# Tuning the pressure to reach a chosen mean nearest-neighbour distance in Pt3TeSe4S (Cm)

The goal is a mean nearest-neighbour distance of 2.4878 Å for Pt3TeSe4S (Cm), within 0.0004 Å. We look for the pressure that gives it. The runs use LDA in SIESTA. There are runs at 0, 1, 2 and 3 GPa. Those are the only settings we can use.

The search begins at 0 GPa, which gives 2.4903 Å.

The value came out too high. What we know is that pressure usually brings the atoms closer together. So 1 GPa is the sensible next step. It gives 2.4880 Å.

This meets the target 2.4878 Å within the tolerance. No more runs are needed.